# In search of the right biaxial strain in the (001) plane: the minimum direct gap of ScAlN2 (C2/m)

Calculations with PBEsol, performed in FLEUR MaX-R8.1, are used to locate the biaxial strain in the (001) plane at which ScAlN2 (C2/m) has a minimum direct gap of 1.41 eV, within 0.01 eV. Calculations are available only at the following settings: 0, +1, +2 and +3 %.

An initial run is made at 0 %, and it gives 1.62 eV. With the extreme setting of the first run giving too high a result, every remaining candidate lay on a single side of it. Of these, +1 % was tried next, and the calculation returned 1.55 eV. A straight line through the previous two results meets the target at approximately +3.0 %. Running at the nearest available setting, +3 %, gives 1.41 eV. The value is acceptably close to 1.41 eV, and no further runs are required.